The question is which biaxial strain in the (001) plane brings the mean nearest-neighbour distance of Ga3InSb2As2 (Cmm2) to 2.6106 Å, within 0.0010 Å. Runs with SevenNet-0 in SevenNet are used to find it. Only the settings -1, 0, +1 and +2 % are accessible in the calculations.

At -1 %, the result is 2.5817 Å. The value obtained so far was too low. It is known that stretching a crystal usually moves its atoms apart. The next run therefore used +1 %, on the side this points to. It gave 2.6008 Å. A straight line through the last two runs reaches the target at about +2.0 %. The nearest available setting is +2 %, which gives 2.6102 Å. The target was 2.6106 Å, and this result lies within the tolerance. The search therefore ends.